The density of Zr3VC4 (Pm-3m) is to be brought to 6.458 g/cm³, within 0.020 g/cm³, by choosing the biaxial strain in the (110) plane. Each run is a PBEsol calculation in Quantum ESPRESSO. The runs are restricted to -2, -1, 0, +1 and +2 %, and no other settings are available.

A first calculation at 0 % yields 6.555 g/cm³. The value so far is too high. Since stretching a crystal usually lowers its density, the next setting to try is +2 %, which gives 6.367 g/cm³. A linear estimate from the last two runs puts the target near +1.0 %. We take the closest setting, +1 %, and obtain 6.460 g/cm³. The result agrees with the target of 6.458 g/cm³ within the tolerance, so no further runs are needed.

The table below lists every run described above, in the order in which it was carried out.

```
strain (%)  density (g/cm³)
0                     6.555
2                     6.367
1                     6.460
```